# Selecting from crystals of three elements by minimum direct gap

Target: a minimum direct gap of 1.62 eV, within 0.09 eV. Candidates: 12 crystals of three elements. Method: HISS in the unnamed code, one candidate per run. All geometries had been optimized with r2SCAN before this work. Below, each candidate appears with its known mean atomic mass.

```
candidate	structure	mean atomic mass (u)
In7As6P	R3m	91.7
LiTaS3	R3c	56.8
Ga4In3P7	R3m	60.0
Ga7As6P	R3m	69.2
GaAgSe2	I-42d	83.9
Al7As6P	R3m	47.8
BaZn2As2	I4/mmm	83.6
V2Ru3Ge2	R3m	78.6
TiZnO3	R-3	32.2
ZnCdTe2	P3m1	108.2
B2PN	Pmn2_1	16.7
AlIn2Sb3	P3m1	103.7
```

Earlier results for crystals of three elements show that a higher mean atomic mass mostly goes with a smaller minimum direct gap. This guides the choice.

The first candidate is Ga4In3P7. Its minimum direct gap comes out at 2.02 eV.

Too high, so a crystal with a higher mean atomic mass is tried: V2Ru3Ge2, at 78.6 u, which gives 1.68 eV.

This crystal is the one sought, and the search stops.